This search covers 9 crystals of space group C222. The target formation energy is -2.003 eV/atom, with a tolerance of 0.080 eV/atom. One candidate at a time is calculated with PBE, using GPAW. The table below gives the mean nearest-neighbour distance for each candidate. These values come from earlier calculations.

```json
[
  {"candidate": "Hf3TiO8", "mean nearest-neighbour distance (Å)": 2.02},
  {"candidate": "Ge2CO6", "mean nearest-neighbour distance (Å)": 1.56},
  {"candidate": "TiCr2Sn6", "mean nearest-neighbour distance (Å)": 2.94},
  {"candidate": "W2MoGe6", "mean nearest-neighbour distance (Å)": 2.66},
  {"candidate": "ZrHf2TiSe8", "mean nearest-neighbour distance (Å)": 2.61},
  {"candidate": "Sn2CO6", "mean nearest-neighbour distance (Å)": 1.64},
  {"candidate": "Si2CO6", "mean nearest-neighbour distance (Å)": 1.49},
  {"candidate": "Ti2PdSi3", "mean nearest-neighbour distance (Å)": 2.57},
  {"candidate": "Ga2InAs3", "mean nearest-neighbour distance (Å)": 2.53}
]
```

Within crystals of space group C222, crystals with a larger mean nearest-neighbour distance mostly show a higher formation energy. This comes from earlier results. It guides which candidate we try.

First, Sn2CO6 is calculated. Its formation energy is -1.061 eV/atom. This result is too high. A crystal with a smaller mean nearest-neighbour distance is tried next. That is Si2CO6, with a mean nearest-neighbour distance of 1.49 Å. It gives -1.991 eV/atom. The result lies within the tolerance. So this is the crystal sought.